In this example we search among 13 crystals of four elements. The goal is a maximum zone-centre phonon frequency without LO shift of 327.0 cm⁻¹, within 20.0 cm⁻¹. We run PET-OMAD-S calculations in UPET, one candidate after another.

Earlier calculations give the bulk modulus of each candidate. The table below lists these values.

| candidate | structure | bulk modulus (GPa) |
|---|---|---|
| LiGaInPt | F-43m | 103 |
| Lu4Ag2AuRu | R-3m | 96 |
| Al2Ga3SbAs4 | Imm2 | 60 |
| HfTaCN | P4/mmm | 272 |
| Ta4V6SiGe | P-3m1 | 189 |
| Lu4Ag2AuIr | R-3m | 100 |
| Hf2NbCN2 | I4mm | 261 |
| Sc2Ru2SiGe | Pmn2_1 | 145 |
| Ca2CdCuS4 | P4/mmm | 70 |
| Hf2TiCN2 | Imm2 | 239 |
| BiSb3Te4Se2 | Cm | 31 |
| Si5Ge4Sn3C4 | P3m1 | 97 |
| Sc3Al2GaN6 | R3 | 159 |

Earlier results for crystals of four elements show a trend. Those with a higher bulk modulus mostly have a higher maximum zone-centre phonon frequency without LO shift. We use this to guide our choice.

1. We start with Sc2Ru2SiGe. The calculation gives 367.3 cm⁻¹.
2. The value lies above the target. The next candidate should have a lower bulk modulus. LiGaInPt has 103 GPa, and it gives 318.2 cm⁻¹.

That is a match. The crystal meets the target of 327.0 cm⁻¹, and the search ends after two runs.